Task: find the shear strain between [110] and [001] that brings the minimum direct gap of CaS (rock salt) to 3.14 eV (tolerance 0.01 eV). Method: PBE, program: SIESTA 5.4.2. Runs can be carried out at 0, +2.25, +4.5 and +6.75 % and at no other setting.

The search begins at 0 %, where the value is 3.20 eV. The first run, made at the end of the available range, gave too high a value. This leaves the settings on one side only. Of these, +4.5 % is next, and it yields 3.07 eV. From the last two runs, a straight line puts the target near +2.1 %. Taking the closest setting, +2.25 %, gives 3.14 eV. This meets the target 3.14 eV within the tolerance. The search ends, having taken three runs.